We set out to find which biaxial strain in the (0001) plane gives ScMnIn2Ni4 (R-3m) a mean nearest-neighbour distance of 2.6262 Å, within 0.0010 Å, by calculating with PBE in VASP. Only certain settings are open to the calculations here, namely -1.5, -0.75, 0, +0.75 and +1.5 %.

The opening run is made at -0.75 % and returns 2.6222 Å. Too low, then. Since one result says nothing about the direction of change, a further run follows at +0.75 %, producing 2.6084 Å. On a straight line through the last two points, the target falls at about -1.18 %. The closest setting we can use is -1.5 %, and it yields 2.6263 Å. That is within the tolerance, so the search stops here.